Search for the thickness of a film with (010) faces that brings the density of states near the Fermi level of HfTiN (Cmmm) to 0.933 states/eV per atom, within 0.010 states/eV per atom. The values are calculated with PBEsol in Quantum ESPRESSO 7.5. Runs can be made only at 3.7, 7.5, 11.2 and 15 Å. Settings in between cannot be run.

A first calculation at 11.2 Å yields 0.817 states/eV per atom. Too low. A single run cannot tell which way to go. The next run is at 7.5 Å: 0.931 states/eV per atom. The tolerance is met. The search stops here.